Using vdW-DF-C09 in SIESTA 5.4.2, I searched for the biaxial strain in the (0001) plane at which MoSeS (P-6m2) has a density of 5.90 g/cm³, with a tolerance of 0.01 g/cm³. In practice, runs were possible at the following settings and no others: 0, +1, +2 and +3 %.

A first run was made at +3 %, and the result is 5.81 g/cm³. It is known that stretching a crystal usually lowers its density. As the result up to this point was too low, this pointed towards +2 %, which gave 5.91 g/cm³. The result is within the tolerance of the target, so the search finished after two runs. Interpolation between the runs places exactly 5.90 g/cm³ at about +2.10 %.